Among 8 elemental crystals, we looked for a bulk modulus of 53.5 GPa to within 5.0 GPa, calculating one candidate at a time with rVV10 in the unnamed code. The table below lists the mean nearest-neighbour distance of each candidate, taken from earlier calculations.

```
candidate,structure,mean nearest-neighbour distance (Å)
Ac,fcc,4.0191
Se,P3_121,2.4666
La,fcc,3.7488
C,diamond,1.5521
C,R-3m,1.4263
Y,fcc,3.5712
Te,P3_121,2.9286
Sc,fcc,3.2507
```

Earlier results had shown that, for elemental crystals, the mean nearest-neighbour distance and bulk modulus mostly move in opposite directions, a larger mean nearest-neighbour distance going with a lower bulk modulus. This informed the choice. For Y, the first candidate, the result was 41.8 GPa. The result fell short of the target, so we went to Sc, whose mean nearest-neighbour distance of 3.2507 Å is smaller. It gave 54.1 GPa. It was within the tolerance, so this crystal was the one sought and the search stopped.